The biaxial strain in the (001) plane at which ZnSnP2 (I-42d) attains a minimum direct gap of 1.758 eV, within 0.002 eV, is sought through calculations with HSE06 in VASP 6.6.1. Structural relaxation preceded the calculations and was done with PBEsol. The computed data cover only the settings -1, 0, +1 and +2 %.

The first run, at 0 %, gives 1.755 eV. This is too low, and the direction is not yet known, so a second run is made at +1 %, giving 1.661 eV. Since the value moved away from the target, -1 %, on the opposite side, is tried: 1.759 eV. The result matches the target of 1.758 eV within the tolerance, so the search ends after three runs. Interpolation between the runs places the exact value of 1.758 eV at about -0.75 %.